## Search over biaxial strain in the (001) plane for a target volume per atom in Si2SnO6 (C222)

This search looks for the biaxial strain in the (001) plane at which Si2SnO6 (C222) has a volume per atom of 16.50 Å³, within 0.03 Å³. Each run uses rigid-ion Morse in LAMMPS. Runs are available only at -2.4, -1.2, 0, +1.2 and +2.4 %.

Starting at 0 %, the calculation gives 16.81 Å³. The last result was too high. The next setting was chosen on the side indicated by a known effect. That effect is that stretching a crystal usually gives it more volume. With -1.2 %, the value is 16.67 Å³.

A straight line through the last two results meets the target near -2.7 %. The run at -2.4 % gives 16.52 Å³. This is within the tolerance of the target, so the search stops.

The following table gives every run from the text above. The rows follow the order of the runs.

| strain (%) | volume per atom (Å³) |
|---|---|
| 0 | 16.81 |
| -1.2 | 16.67 |
| -2.4 | 16.52 |